## Finding the biaxial strain in the (0001) plane that gives Na3P (P6_3/mmc) a chosen density

For Na3P (P6_3/mmc), the task is to locate the biaxial strain in the (0001) plane that gives a density of 1.748 g/cm³, with a tolerance of 0.006 g/cm³. The runs are done with PBEsol in GPAW 26.7.0. Runs exist for -2, -1, 0, +1 and +2 % and for no other settings, so the question has to be answered on this grid.

We start at 0 % and obtain 1.800 g/cm³. As stretching a crystal usually lowers its density, and the present value is too high, the search moves towards +2 %. With this setting we obtain 1.737 g/cm³. The target is now enclosed by the runs at 0 % and +2 %. A run at +1 %, in between, gives 1.768 g/cm³. The settings +1 % and +2 % are neighbours in the available range, and the target of 1.748 g/cm³ lies between their results, yet neither result falls within the tolerance. The closer of the two is +2 %, with 1.737 g/cm³. A straight line between the two results reaches the target at about +1.6 %.